To identify a crystal with a maximum gap near the Fermi level of 1.34 eV (tolerance 0.06 eV) among 9 point defects in crystals that contain cadmium, r2SCAN calculations were run in GPAW for one candidate at a time. Earlier calculations had given the distance to the site's neighbours of every candidate. These values are collected in the following table.

| candidate | crystal structure | defect | mean distance to neighbours (Å) |
|---|---|---|---|
| CdZnS2 | P3m1 | Al-doped, cell of 36 atoms | 2.32 |
| Cd6Se5S | Cm | 20% Cl | 2.76 |
| CdAs2 | I4_122 | In-doped, cell of 24 atoms | 2.78 |
| Mg2CdSe2S | Cmc2_1 | 25% As | 2.62 |
| MgCd2Te2Se | P3m1 | Bi-doped, cell of 24 atoms | 2.84 |
| CdSnF6 | R-3 | In-doped, cell of 32 atoms | 2.13 |
| ZnCdTe2 | R3m | 14.3% Al | 2.65 |
| SrCd2As2 | P-3m1 | Ca-doped, cell of 30 atoms | 3.13 |
| Cd4Te3Se | Amm2 | 25% Ga | 2.73 |

Earlier results for point defects in crystals that contain cadmium had shown a tendency for those with a larger distance to the site's neighbours to have a smaller maximum gap near the Fermi level, and the search made use of this.

The first candidate was Al-doped CdZnS2, for which the maximum gap near the Fermi level came out as 1.82 eV. The result was too high, so a crystal with a larger distance to the site's neighbours was chosen next: ZnCdTe2 with 14.3% Al, with a distance to the site's neighbours of 2.65 Å. It gave 1.35 eV. This matched the target of 1.34 eV within the tolerance, so this crystal was the one being looked for.